To find the strain along [0001] under uniaxial stress that gives CoRu (P3m1) a density of 10.499 g/cm³ within 0.008 g/cm³, I ran MACE-MPA-0 calculations in MACE. The available settings for runs are -0.8, 0, +0.8 and +1.6 %, and no others.

I started at 0 %, which gives 10.549 g/cm³.

The value so far is too high. Since stretching a crystal usually lowers its density, the next run was +0.8 %, which gave 10.498 g/cm³.

That is within the tolerance of the target, so the search ends here.